The question is at which strain along [001] under uniaxial stress the volume per atom of Sr2RuS2O2 (Imm2) comes to 18.59 Å³ to within 0.01 Å³. It is answered by calculations with PBE in VASP 6.6.1. Only the settings 0, +0.5, +1 and +1.5 % are available for the calculations.

At 0 % the first result is 18.54 Å³.

At this stage the result is too low, and stretching a crystal usually gives it more volume. Setting +0.5 % is therefore run next. It gives 18.59 Å³.

That lies within the tolerance, and no further runs are needed.